This part searches for a value of the biaxial strain in the (001) plane that brings the volume per atom of TaNb2Se6 (C2/m) to 21.34 Å³. Results within 0.09 Å³ count as a match. The method is PBE+D3(BJ), and the program is VASP. Runs are possible only at the following settings: -3, -1.5, 0, +1.5 and +3 %.

The first run, at 0 %, gives 20.85 Å³. So far the result is too low. Since stretching a crystal usually gives it more volume, the next setting should be +3 %. The run with +3 % gives 21.78 Å³. Following a straight line through the last two points, the target lies near +1.6 %. The next run is therefore at +1.5 %. It gives 21.32 Å³. This result is within the tolerance of the target. The search ends here.